We seek the biaxial strain in the (001) plane at which HfTiSe4 (C2/m) has a density of 6.701 g/cm³, to within 0.010 g/cm³, and we use PBE+D3(BJ) in VASP 6.6.1 to find it. Our calculations admit no settings other than -2.25, -1.5, -0.75 and 0 %.

We start the search at -1.5 %, which gives 6.836 g/cm³. The value so far is too high. Since stretching a crystal usually lowers its density, the next run moves to -0.75 %, which gives 6.768 g/cm³.

From a linear estimate through the last two points, the target lies at about -0.01 %. At 0 %, the closest available setting, the calculation gives 6.702 g/cm³. The value falls within the tolerance, which concludes the search.